# Adjustment of the volume per atom of Pb5Te2Se3 (C2/m) through the biaxial strain in the (001) plane

The question addressed here is which biaxial strain in the (001) plane yields a volume per atom of 32.125 Å³ for Pb5Te2Se3 (C2/m), within 0.040 Å³. It is answered by PET-MAD-S 1.6 calculations in UPET. The set of settings for which runs are possible is limited to -1, -0.5, 0, +0.5 and +1 %.

Starting at 0 %, the calculation yields 31.778 Å³. It is known that stretching a crystal usually gives it more volume. With the value so far too low, +1 % was therefore calculated next, giving 32.142 Å³.

Since the deviation from 32.125 Å³ is within the tolerance, this setting was accepted and the search was terminated after two runs. By interpolating between the calculated points, a setting of about +0.953 % is estimated for a value of exactly 32.125 Å³.